**Which of the crystals of space group Pmm2 that contain phosphorus has the wanted Young's modulus**

Calculations with PBEsol in VASP 6.6.1 are used to search 13 crystals of space group Pmm2 that contain phosphorus. The target is a Young's modulus of 114.0 GPa, with a tolerance of 2.0 GPa. One candidate is calculated at a time. For each candidate, the formation energy has already been calculated. We collect these values here.

| candidate | formation energy (eV/atom) |
|---|---|
| AlGaSbP | -0.23 |
| AlInAsP | -0.34 |
| In4SbAsP2 | -0.14 |
| AlGa5As4P2 | -0.35 |
| Ga4Sb3P | -0.16 |
| Al3BAsP3 | -0.30 |
| Ga4As3P | -0.33 |
| AlIn5P6 | -0.26 |
| AlIn5As4P2 | -0.23 |
| GaAuAsP | -0.03 |
| Al4Sb2AsP | -0.26 |
| AlIn5As2P4 | -0.25 |
| Al6Sb3As2P | -0.26 |

Earlier results for crystals of space group Pmm2 that contain phosphorus show a pattern. Those with a higher formation energy mostly have a lower Young's modulus. This guides the choice of candidates.

The starting candidate is GaAuAsP. The value obtained is 60.4 GPa. Too low. We move to a lower formation energy and select AlIn5P6, with -0.26 eV/atom. There the value is 88.4 GPa. This is too low. The next candidate should have a lower formation energy. We take AlGa5As4P2, with a formation energy of -0.35 eV/atom. It gives 113.7 GPa. With this result the target is met. The search ends here.